The task: find the pressure that gives Mg3Zn2O5 (I4/mmm) a density of 5.321 g/cm³, within 0.030 g/cm³. We calculate with PBE in ABINIT. We restrict the search to the settings we can compute, which are 0, 5, 10 and 20 GPa.

The first run, at 0 GPa, gives 4.791 g/cm³. Physics points the way here: pressure raises the density. With the value too low, we pick 5 GPa. The result is 4.936 g/cm³.

The linear estimate from the last two runs is about 18.3 GPa. The nearest setting we can use is 20 GPa. The result is 5.306 g/cm³. This meets the target of 5.321 g/cm³. The search ends.